Finding the biaxial strain in the (111) plane that gives CsRbPtI6 (F-43m) a target minimum direct gap

This entry searches for the biaxial strain in the (111) plane at which CsRbPtI6 (F-43m) has a minimum direct gap of 1.147 eV, within 0.007 eV. All runs use HSE06@PBE in GPAW. Geometries were not relaxed here. They were taken from a relaxation with r2SCAN. Runs are available only at -2.4, -1.6, -0.8 and 0 %.

First run: 0 %, giving 1.228 eV. Since the first value was too high and came from an end setting, the search can only move one way. It moves to −1.6 %, which gives 1.160 eV. That step was too small. The next run goes further, to −2.4 %. It gives 1.125 eV. No setting meets the target. The target of 1.147 eV lies between the results for −2.4 % and −1.6 %, but neither is within the tolerance. The closest is −1.6 %, with 1.160 eV. A straight line between the two results reaches 1.147 eV at about −1.90 %.